## Target lattice parameter a of Pb (fcc): scan over share of Pb replaced by Cd

We searched for the share of Pb replaced by Cd that brought the lattice parameter a of Pb (fcc) to 4.878 Å, within 0.030 Å, using r2SCAN calculations in GPAW. Calculations were possible only at 0, 25, 75 and 100 %, so the search was restricted to these settings.

The first run, at 75 %, gave 4.603 Å. The value was below the target. Since a single run gave no direction, we tried 25 % next, which gave 4.880 Å. This was within the tolerance, and the search ended there.